Aim: find which of 9 crystals that contain nitrogen has a minimum direct gap of 1.751 eV, within 0.050 eV. The minimum direct gap is calculated with vdW-DF-cx in SIESTA, one candidate at a time. Before these calculations, the structures had been relaxed with PBE.

Each candidate's mean atomic mass is already available:

\begin{tabular}{lrr}
\hline
candidate & structure & mean atomic mass (u) \\
\hline
Zr3Ge3N8 & R-3m & 43.12 \\
Zr3Si3N8 & P-6 & 33.57 \\
Y2ZrS2N2 & P-6m2 & 51.60 \\
Sc2AlInN4 & C2/m & 35.97 \\
YGa3N4 & Pc & 44.26 \\
ZnSiN2 & R3m & 30.37 \\
Ti3Si3N8 & P-6 & 24.28 \\
ZnSiN2 & Pna2\_1 & 30.37 \\
Hf5SnN8 & F-43m & 80.23 \\
\hline
\end{tabular}

Earlier data on crystals that contain nitrogen: mean atomic mass and minimum direct gap mostly move in opposite directions. So a higher mean atomic mass points to a smaller minimum direct gap. This guides the selection.

The first candidate, ZnSiN2 (Pna2_1), gives 3.639 eV. Above the target. Next candidate: Y2ZrS2N2, with a higher mean atomic mass of 51.60 u. Result: 0.829 eV. A straight line through the last two results puts the target at a mean atomic mass of about 44.63 u. Closest among those left is YGa3N4 (44.26 u), which gives 1.728 eV. It meets the target of 1.751 eV within the tolerance. The search stops after three runs.